Finding the share of Sb replaced by As that gives AlGa2InSb4 (Pm) the mean nearest-neighbour distance we want

For AlGa2InSb4 (Pm), we look for the share of Sb replaced by As that brings the mean nearest-neighbour distance to 2.6730 Å, within 0.0100 Å. Each run uses r2SCAN in the unnamed code. The runs are limited to 0, 25, 50, 75 and 100 %, and nothing in between.

We begin with 75 %, which gives 2.4965 Å.

We're below the target, but with a single run we can't tell which direction helps. So we run at 25 % and get 2.6019 Å.

That step goes the right way but not far enough, so we push on to 0 %, which gives 2.6783 Å.

This one lands close enough to 2.6730 Å, inside the tolerance, and the search ends.